The task is to find, among 11 crystals that contain magnesium, a crystal with a minimum direct gap of 7.8 eV, within 0.3 eV. We calculate the minimum direct gap for one candidate after another, with r2SCAN in VASP. The crystal structures were not relaxed with the same method. That step had already been done with PBEsol. Below, the candidates are listed with their mean atomic mass, which we know beforehand.

| candidate | structure | mean atomic mass (u) |
|---|---|---|
| MgZnGe2O6 | Cm | 33.1 |
| MgSn4O5 | P6_3mc | 57.9 |
| Mg3SeS2 | Immm | 36.0 |
| Mg4GaCuO6 | P2/m | 27.2 |
| MgAlSe2I | P2/m | 67.2 |
| Mg7PbTe2Se6 | Amm2 | 69.1 |
| MgTiBi2O6 | R-3 | 58.6 |
| MgCdTeS | R3m | 74.1 |
| NaMgF3 | Pnma | 20.9 |
| MgF2 | rutile | 20.8 |
| Mg2ZnCdSe4 | P3m1 | 67.8 |

To choose among the candidates, we use a trend seen in earlier results for crystals that contain magnesium: those with a higher mean atomic mass mostly show a smaller minimum direct gap.

For MgZnGe2O6, the first crystal we calculate, the minimum direct gap is 2.4 eV. That lies below the target, so we look for a lower mean atomic mass. The choice is NaMgF3, whose mean atomic mass is 20.9 u, and the result is 7.9 eV. That matches the target of 7.8 eV, so this is the crystal we wanted, and the search is complete after two runs.